For a set of 12 crystals that contain rubidium, the task is to find one with a Debye temperature of 398.71 K, within 5.00 K. Candidates are calculated one by one with PBE in GPAW.

The table below lists the volume per atom of every candidate, taken from earlier calculations.

```
candidate                   volume per atom (Å³)
CsRbCl2O6 (R3m)                           21.273
RbKH2 (R-3m)                              25.062
RbNiF3 (cubic perovskite)                 14.037
RbGeBr3 (cubic perovskite)                34.454
RbSnBr3 (cubic perovskite)                40.646
RbKSn2O3 (R-3m)                           23.576
Cs2RbGaF6 (Fm-3m)                         20.433
RbPbBr3 (cubic perovskite)                42.657
CsRb3H2Br2 (I4/mmm)                       39.648
Rb2SeBr6 (Fm-3m)                          35.523
Rb2SnBr6 (Fm-3m)                          36.907
Rb2SnF6 (P-3m1)                           18.215
```

Among crystals that contain rubidium, a larger volume per atom has mostly come with a lower Debye temperature in earlier results. The search used this to decide which candidate to try.

CsRb3H2Br2 is calculated first, with a result of 145.29 K. The result is below the target, so we choose a crystal with a smaller volume per atom, namely Rb2SnF6 (18.215 Å³). It gives 187.58 K. Too low, so a crystal with a smaller volume per atom is tried: RbNiF3, at 14.037 Å³, which gives 396.30 K. The search stopped here, since this crystal gives the required value within the tolerance.